I had 12 crystals of space group R-3c and wanted one with a volume per atom of 23.1 Å³, give or take 1.0 Å³. Using MACE-MPA-0 in MACE 0.3.16, I calculated the volume per atom for one candidate after another. Here is the mean atomic mass of each candidate, known in advance:

| candidate | mean atomic mass (u) |
|---|---|
| LiMnF3 | 23.77 |
| LaCrO3 | 47.78 |
| LaRhO3 | 57.96 |
| Cs6I4O | 120.10 |
| Zr3O | 72.42 |
| Cs6Br4O | 103.01 |
| SrHfO3 | 62.82 |
| Cs6Cl4O | 86.84 |
| BaMgC2O6 | 28.17 |
| ZnCO3 | 25.08 |
| ZrHgS3 | 77.60 |
| ZnSiO3 | 28.29 |

For crystals of space group R-3c, earlier results show a clear tendency: a higher mean atomic mass mostly comes with a larger volume per atom. I let this guide the choice.

The first candidate is SrHfO3, and its volume per atom comes out as 14.0 Å³.

The value is too low, so the next candidate has a higher mean atomic mass: Cs6Cl4O, at 86.84 u, giving 40.8 Å³.

Fitting a straight line to the last two results suggests a mean atomic mass of about 70.98 u. The nearest remaining candidate, Zr3O with 72.42 u, gives 18.5 Å³.

Drawing a straight line through the last two results, I expect the target near a mean atomic mass of 75.39 u. The closest candidate left is ZrHgS3, at 77.60 u, which gives 23.4 Å³.

That value is what I was looking for, so the search ends with this crystal.